**Density of AlN (wurtzite) as a function of biaxial strain in the (0001) plane**

For AlN (wurtzite), we look for the biaxial strain in the (0001) plane that brings the density to 3.27 g/cm³, to within 0.01 g/cm³, using PBEsol calculations in Quantum ESPRESSO. For this, the options are -1, -0.5, 0, +0.5 and +1 %, with nothing outside that list.

Run one is at +1 % and comes out at 3.20 g/cm³. 0 % comes next, because the value is too low and stretching a crystal usually lowers its density. This run gives 3.25 g/cm³.

Using a straight line through the two latest runs, the estimate is about -0.40 %. The nearest setting available is -0.5 %. Result: 3.27 g/cm³. That falls within tolerance, which finishes the search in three runs.